For Si (diamond), the question is which share of Si replaced by Ge gives a bulk modulus of 89 GPa, to within 1 GPa. It is answered with PBE calculations in VASP 6.6.1. The available settings are limited to 0, 12.5, 50, 75 and 100 %.

The first run, at 100 %, gives 60 GPa. Because the opening run sat at an extreme of the range and fell short, the search can move in one direction only. 75 % is next and yields 67 GPa. The last step helped but did not reach the target. The next run, at 50 %, gives 76 GPa. The straight line through the two most recent runs meets the target at about 14 %. At 12.5 %, the nearest setting, the result is 85 GPa. Not yet far enough, so the search continues to 0 %, which gives 89 GPa. That meets the target of 89 GPa within the tolerance, and the search stops after five runs.